## Identification of a crystal with a given bulk modulus from among crystals that contain indium

Using MACE-MPA-0+D3(BJ) in MACE, the bulk modulus is calculated for one candidate after another, in order to find which of 10 crystals that contain indium reaches 58.0 GPa within 6.0 GPa. The volume per atom of each candidate is known from earlier calculations and is listed below.

| candidate | volume per atom (Å³) |
|---|---|
| ScAlInN3 (P3m1) | 10.73 |
| In4As2PN (I-4) | 23.75 |
| In4AsP3 (Amm2) | 26.56 |
| InCdAgSe3 (Cm) | 28.23 |
| Al3In2As4P (Imm2) | 24.34 |
| Sc2AlInO6 (R3) | 11.13 |
| MgSc4HfIn2O12 (C2) | 14.16 |
| InAgI2Br2 (P2/m) | 31.47 |
| AlInCu2O4 (Pnnm) | 11.98 |
| Ga3InSe2S2 (P3m1) | 24.69 |

Among crystals that contain indium, the bulk modulus has in earlier results mostly fallen as the volume per atom rises, and the search is guided accordingly.

1. The first crystal calculated is Al3In2As4P, with a result of 76.9 GPa.
2. The value is too high. Taking InCdAgSe3 next, whose volume per atom is 28.23 Å³ and thus larger, gives 46.2 GPa.
3. The last two results suggest, by a linear estimate, a volume per atom of about 26.73 Å³. In4AsP3 is closest among those left, at 26.56 Å³. It yields 68.5 GPa.

The search therefore ends without a match. On the evidence of the results so far and the rule that guided the search, the wanted crystal should have a volume per atom between 26.56 Å³ and 28.23 Å³, yet none of the untried candidates falls within that interval. The closest value obtained was that of In4AsP3, at 68.5 GPa.